## Selection of crystals that contain gallium by elastic constant C13

The aim is to identify, among 11 crystals that contain gallium, a crystal with an elastic constant C13 within 2.0 GPa of 67.1 GPa. The elastic constant C13 is obtained with PET-OMat-S in UPET for a single candidate at a time.

The mean nearest-neighbour distance of each candidate, known from earlier calculations, is listed in the table below.

\begin{tabular}{lrr}
\hline
candidate & structure & mean nearest-neighbour distance (Å) \\
\hline
Ga3SbP2 & I-4m2 & 2.46 \\
SrLi2Ga & R-3m & 2.85 \\
Ga2InSb3 & P6\_3mc & 2.73 \\
Ga4SbN3 & P6\_3mc & 2.09 \\
Ga3In4Sb7 & R3m & 2.77 \\
Al2GaCu2 & P3m1 & 2.48 \\
AlGa6Sb7 & R3m & 2.69 \\
GaIn2Bi3 & I-4m2 & 2.90 \\
GaCoCu2 & P4mm & 2.46 \\
Al2Ga3BN6 & P3m1 & 1.80 \\
GaN & wurtzite & 1.97 \\
\hline
\end{tabular}

For crystals that contain gallium, previous results indicate that the elastic constant C13 is mostly lower where the mean nearest-neighbour distance is larger. The choice of the next candidate is based on this trend. For SrLi2Ga, the first candidate, the calculation yields 5.8 GPa. This is too low, so a crystal with a smaller mean nearest-neighbour distance is taken next: Ga4SbN3, whose mean nearest-neighbour distance is 2.09 Å. It gives 67.2 GPa. The search thus ends with this crystal, whose value matches the target of 67.1 GPa within the tolerance.